We want the strain normal to the plane of Al3In3Co2Au2 (Pm) to come to -1.382 %, give or take 0.300 %, by changing the biaxial strain in the (001) plane. Each run is a calculation with PBE in Quantum ESPRESSO. Only the following settings are available for runs: -2.4, -1.2, +1.2 and +2.4 %.

A first calculation at +2.4 % yields -2.628 %. Our current result is too low. We know that a crystal that is stretched in a plane usually gets thinner across it, and this tells us to move to +1.2 %. There the value is -1.347 %.

We have reached the target of -1.382 % within the tolerance, which ends the search. For the exact value of -1.382 %, interpolation between the runs gives a setting of about +1.23 %.